**Pressure needed for a chosen band gap in CaS (rock salt)**

We looked for the pressure at which the band gap of CaS (rock salt) comes to 4.708 eV, allowing a tolerance of 0.020 eV. Each run used GLLB-SC in GPAW. Be aware that the structures were not relaxed with the same method. The relaxation was done earlier with r2SCAN. Bear in mind that we can only look at 0, 1.5, 3 and 6 GPa, since those are the settings for which runs can be done here.

The search begins at 3 GPa, which gives 4.517 eV. The result lies below the target. To learn which way to move, a second run was made at 0 GPa, and it gives 4.721 eV. The search is finished: the result lies within the tolerance, reached in two runs.